Target: a density of 4.433 g/cm³ for Al9CuAg2 (P4/mmm), to within 0.007 g/cm³, by varying the biaxial strain in the (001) plane. Calculations were done with r2SCAN in VASP 6.6.1. The settings open to us are limited to 0, +0.8, +1.6 and +2.4 %.

A first calculation at 0 % yields 4.561 g/cm³. Stretching a crystal usually lowers its density, as is well established. With the value too high, the search moves to +1.6 % and obtains 4.481 g/cm³.

A straight line through the last two runs reaches the target at about +2.56 %. The nearest available setting is +2.4 %, which gives 4.429 g/cm³. This is close enough to 4.433 g/cm³, and the search ends after three runs.